### Choice of a crystal with a prescribed maximum zone-centre phonon frequency without LO shift from crystals of two elements

Among 14 crystals of two elements, one with a maximum zone-centre phonon frequency without LO shift of 275 cm⁻¹, within 30 cm⁻¹, was sought by calculating candidates in sequence with CP2K 2026.2 and LDA.

I list below the mean nearest-neighbour distance of the candidates, as known from earlier calculations.

| candidate | structure | mean nearest-neighbour distance (Å) |
|---|---|---|
| TiO2 | P4_2/mnm | 1.928 |
| InAs | wurtzite | 2.616 |
| LaHg2 | P6/mmm | 3.031 |
| MoSi2 | P6_222 | 2.537 |
| Ge5C3 | P-43m | 2.052 |
| InTe | C2/m | 2.841 |
| Si2Sn | Imm2 | 2.409 |
| InN | wurtzite | 2.147 |
| Si5Ge | Imm2 | 2.337 |
| Si7Sn | Pm | 2.354 |
| GeSn | zinc blende | 2.606 |
| Si3Ge | P-4m2 | 2.346 |
| ZrP | rock salt | 2.599 |
| Si5C7 | Amm2 | 1.651 |

Earlier results for crystals of two elements show that those with a larger mean nearest-neighbour distance mostly have a lower maximum zone-centre phonon frequency without LO shift, and I used this to guide the choice.

1. I began with GeSn, which gave 239 cm⁻¹.
2. This is too low, so I turned to a crystal with a smaller mean nearest-neighbour distance: MoSi2, whose mean nearest-neighbour distance is 2.537 Å. It gave 422 cm⁻¹.
3. To bring the value down, I chose ZrP, whose mean nearest-neighbour distance is larger at 2.599 Å. Its result was 341 cm⁻¹.

The results and the search rule place the wanted crystal at a mean nearest-neighbour distance between 2.599 Å and 2.606 Å. Because no untried candidate lies in that range, the search ends here after three runs. Of the crystals computed, GeSn came nearest, at 239 cm⁻¹.